**Setting the share of As replaced by P to obtain a given mean nearest-neighbour distance for AlInBiAs (R3m)**

Calculations with PBE in the unnamed code locate the share of As replaced by P at which the mean nearest-neighbour distance of AlInBiAs (R3m) comes to 2.605 Å, accepting a deviation of 0.004 Å. We compute this quantity only at 0, 33.3, 66.7 and 100 %.

Starting at 66.7 %, we obtain a value of 2.549 Å. Being too low, this result needs a second run to indicate the direction. At 0 %, we obtain 2.607 Å. The result meets the tolerance, and no further runs are needed. An interpolation between the calculated points reaches 2.605 Å exactly at about 2.3 %.